Search among 10 crystals of space group I4mm for a density of 5.2 g/cm³, within 0.3 g/cm³. Each density is calculated separately, with PBEsol in VASP.

For each candidate the mean atomic mass is available in advance:

| candidate | mean atomic mass (u) |
|---|---|
| HfMoS5 | 62 |
| PtMoSi | 106 |
| Ti3Al2Cu2 | 46 |
| Sr3ZrTiO7 | 43 |
| MgSnPb3S5 | 92 |
| ZnSnPb3S5 | 97 |
| Zr4Ti4CdAg3 | 83 |
| Fe2Ni2Pt | 85 |
| Co2NiPtSi2Ge2 | 72 |
| LuScGaN3 | 55 |

Among crystals of space group I4mm, earlier results link the two properties. When the mean atomic mass is higher, the density is mostly higher. The choice follows this.

For MgSnPb3S5, the first candidate, the calculation gives 6.4 g/cm³.

The last result is too high. So a crystal with a lower mean atomic mass is next: Zr4Ti4CdAg3, with 83 u. It gives 7.3 g/cm³.

The result for Zr4Ti4CdAg3 moved away from the target. This goes against the rule of thumb. So the mean atomic mass is not all that counts. The search goes on. Since the result is too high, the next candidate has a lower mean atomic mass. This is Co2NiPtSi2Ge2, with 72 u. Its result: 9.4 g/cm³.

With Co2NiPtSi2Ge2 the result got worse, not better. So the mean atomic mass is not the whole story. The search continues. Since the result is too high, the next candidate has a lower mean atomic mass. This is Sr3ZrTiO7, with 43 u. Its result: 5.1 g/cm³.

This is the crystal that was sought.